At what strain along [100] under uniaxial stress does the mean nearest-neighbour distance of SiGeSn2 (Cm) come to 2.5532 Å, within 0.0006 Å? To answer this, we ran calculations with PBE in GPAW at a sequence of settings. The set of settings we were able to run comprises -0.8, 0, +0.8 and +1.6 % and nothing else.

Our starting point was +0.8 %, where the calculation gave 2.5575 Å. The value obtained so far was too high, and since stretching a crystal usually moves its atoms apart, the search moved to 0 %, which gave 2.5535 Å. This lies within the tolerance, so the search ended here after two runs.